Worked exercise: from a list of 10 crystals of space group P-6m2, identify one with a band gap of 0.93 eV, give or take 0.04 eV. The calculations use HSE06 in PySCF 2.15.1 and are done one by one. Before these calculations were made, each structure was relaxed using PBE+D3(BJ).

The mean atomic mass of each candidate is already known and is given in the table below.

| candidate | mean atomic mass (u) |
|---|---|
| MoSeS | 69.0 |
| Al2TeSe | 65.1 |
| WTeSe | 130.1 |
| AlBSbN | 43.4 |
| MoSnS4 | 57.1 |
| WMoS4 | 68.0 |
| InSe | 96.9 |
| AlBPN | 20.7 |
| Ga2TeSe | 86.5 |
| WMoSe4 | 99.3 |

Earlier results for crystals of space group P-6m2 show that those with a higher mean atomic mass mostly have a larger band gap. We use this to guide the choice.

Take AlBSbN first. Its calculated band gap is 0.00 eV. Since the value is too low, we choose WMoSe4, with a higher mean atomic mass of 99.3 u, and obtain 1.22 eV. A straight line through the last two results puts the target at a mean atomic mass of about 86.0 u. Of the candidates left, Ga2TeSe (86.5 u) comes nearest, and it gives 0.74 eV. From a linear estimate, a mean atomic mass of about 91.6 u should hit the target. Of the remaining crystals, InSe is closest at 96.9 u, and its result is 0.92 eV. So this is the crystal we were seeking, and no further candidates need be examined.